Finding the thickness of a film with (001) faces at which SnS2 (Fd-3m) reaches a target minimum direct gap

We look for the thickness of a film with (001) faces at which SnS2 (Fd-3m) has a minimum direct gap of 0.99 eV. A difference of 0.02 eV is allowed. The runs use PBE in GPAW. Only a fixed set of settings can be used. These are 5.3, 7.9, 10.6 and 13.2 Å.

The first setting is 5.3 Å. It gives 1.25 eV. We started at an extreme setting. The value there is too high. This leaves settings on one side only. Next comes 10.6 Å, with a result of 0.90 eV. The target lies between the results at 5.3 Å and 10.6 Å. So we try 7.9 Å, which lies between them. It gives 0.98 eV. The value matches 0.99 eV within the tolerance, and no further run is needed.